The question is which pressure gives AlIr (CsCl type) a Fermi velocity of 3.964 ×10⁵ m/s, allowing a deviation of 0.009 ×10⁵ m/s. I answer it with ABINIT 10.8.3, at the PBE level. For this question I am restricted to runs at 0, 2, 4 and 8 GPa.

The run at 4 GPa comes first and gives 3.878 ×10⁵ m/s.

This lies too low, but from one point I cannot tell which way the setting should move. A second run at 0 GPa gives 3.784 ×10⁵ m/s.

Drawing a straight line through the two latest results, I expect the target at roughly 7.7 GPa. The nearest setting I can use is 8 GPa. It gives 3.967 ×10⁵ m/s.

The result falls inside the tolerance, and I stop the search at this point.

The table below gathers every run from this entry, in the order I carried them out.

```
pressure (GPa)  mean Fermi velocity (×10⁵ m/s)
4                                        3.878
0                                        3.784
8                                        3.967
```